**Young's modulus among crystals that contain sodium**

The aim is to find, among 10 crystals that contain sodium, one with a Young's modulus of 163.24 GPa within 9.00 GPa. Candidates are calculated one after the other with PBE in the unnamed plane-wave code. The table below lists the volume per atom of each candidate from earlier calculations.

\begin{tabular}{lr}
\hline
candidate & volume per atom (Å³) \\
\hline
Na2S (P6\_3/mmc) & 20.822 \\
NaReO4 (I4\_1/a) & 14.991 \\
Ba2NaCu2AgO4 (P-1) & 18.896 \\
NaNiO2 (C2/m) & 10.243 \\
Na2TaAsO6 (R-3) & 10.932 \\
K3Na2Br5 (I4/mmm) & 33.966 \\
NaLaZrTiO6 (P2/m) & 12.864 \\
K2NaAlAs2 (Ibam) & 27.952 \\
NaSc2HgTe4 (P4/mmm) & 27.849 \\
BaNaTiBiO6 (F-43m) & 13.672 \\
\hline
\end{tabular}

Among crystals that contain sodium, a larger volume per atom has mostly gone with a lower Young's modulus in earlier results, and the search uses this as a guide.

For the first candidate, Ba2NaCu2AgO4, the Young's modulus comes out as 39.46 GPa. The result falls short of the target. The next candidate therefore has a smaller volume per atom: NaNiO2 (10.243 Å³), which gives 159.78 GPa. This result lies within the tolerance, so this crystal is the one looked for.